I have 11 crystals that contain lead to choose from, and I want one with an effective electron mass of 0.182 mₑ within 0.020 mₑ. I compute the effective electron mass for one candidate at a time, with HSE06 in VASP.

I start from earlier calculations, which give the minimum direct gap for every candidate:

```
candidate                   minimum direct gap (eV)
ZnPbP2 (I-42d)                                 0.57
PbTe (rock salt)                               1.19
LiPbBr3 (cubic perovskite)                     2.23
SiSnPb2P4 (I-4)                                0.78
HgPb2SeS2 (P-3m1)                              1.13
Ba2TiPbO6 (Fm-3m)                              3.13
ScTaPb2O6 (Fm-3m)                              3.67
Hg3PbTe4 (P-43m)                               1.14
Ba3Zr2PbO9 (P-3m1)                             4.84
CsRbPb2Br6 (P4/mmm)                            2.30
HgPbTe2 (P-4m2)                                1.35
```

Earlier results for crystals that contain lead show that those with a larger minimum direct gap mostly have a larger effective electron mass, and I used this to guide my choice. The first candidate is Ba2TiPbO6, with an effective electron mass of 0.367 mₑ. The value is above the target. I therefore chose HgPbTe2, with its smaller minimum direct gap of 1.35 eV, and got 0.192 mₑ. This crystal is the one that matches the target of 0.182 mₑ, so the search is complete.